We look for the biaxial strain in the (0001) plane that brings the density of AlF3 (R-3c) to 2.946 g/cm³ (tolerance 0.008 g/cm³), calculating with PBE in SIESTA. Runs are only possible at the settings 0, +1, +2 and +3 %.

We start at 0 % and obtain 3.002 g/cm³. The value so far is too high. Since stretching a crystal usually lowers its density, the next setting is +1 %, which gives 2.949 g/cm³. The result lies within the tolerance, and the search ends after two runs.